Using PBEsol in VASP, we seek the biaxial strain in the (0001) plane for which the in-plane stress of Si2Ge3 (R-3m) comes to -2.291 GPa, allowing a tolerance of 0.500 GPa. Only the settings -2.4, -1.2, +1.2 and +2.4 % were available for the calculations, and any answer must be drawn from them.

The search opens with a run at +2.4 %, which gives 4.132 GPa. The value so far was too high. Because more stretching needs more tensile stress, the next run used -1.2 %, which gave -2.368 GPa.

This lies within the tolerance, so the search ends here. By interpolation between the runs, the setting for exactly -2.291 GPa is about -1.16 %.